Which of 11 crystals of space group P4/mmm has a volume per atom of 29.4 Å³, to within 0.7 Å³? The volume per atom is calculated with PBE in VASP, one candidate at a time.

The table lists the candidates together with their mean atomic masses, which are already known.

```
candidate   mean atomic mass (u)
WSiGe                         95
SnSb                         120
GaCu                          67
BaSrRu2O6                     52
NbVC2                         42
MnFe4CoNi2                    57
ScNbSn2O6                     47
TiPtSi2                       75
KTlI2                        124
Fe3Co                         57
TiNi                          53
```

We are guided by earlier results for crystals of space group P4/mmm: within this group, a higher mean atomic mass mostly goes with a larger volume per atom. Starting with ScNbSn2O6, the calculation gives 13.6 Å³. The result is below the target. The next candidate should have a higher mean atomic mass, and TiPtSi2, at 75 u, gives 14.3 Å³. To bring the value up, we move to SnSb, whose mean atomic mass of 120 u is higher. Its result is 29.7 Å³. The answer is SnSb, which gives 29.7 Å³. This took three runs.